# Crystals that contain sulfur screened by minimum direct gap

The aim was to find which of 10 crystals that contain sulfur had a minimum direct gap of 2.2 eV, within 0.1 eV. The minimum direct gap was calculated for one candidate at a time with LAK in VASP. Before these calculations, all structures were relaxed with PBEsol. The following table lists the mean atomic mass of each candidate, which was known before any calculation.

```
candidate   structure  mean atomic mass (u)
Mg6Cd2SeS7         Cm                 42.13
KAg2PS4         I-42m                 51.76
CdPbSeS          P3m1                107.66
Zr2Pb3S7       I4/mmm                 85.71
PtS          P4_2/mmc                113.57
Zn4CdS5           R3m                 53.42
Pb2SeS           P4mm                131.36
Hf2Se3S            C2                104.33
FeTeS          Pmn2_1                 71.83
CsHSO4         P2_1/c                 32.85
```

In earlier results for crystals that contain sulfur, those with a higher mean atomic mass mostly had a smaller minimum direct gap, and this trend guided the search.

First, Pb2SeS was calculated, giving 0.8 eV. Being too low, this pointed to a crystal with a lower mean atomic mass. The choice was CdPbSeS, with 107.66 u, and it gave 2.2 eV. This was the crystal that had been looked for, and the search ended after two runs.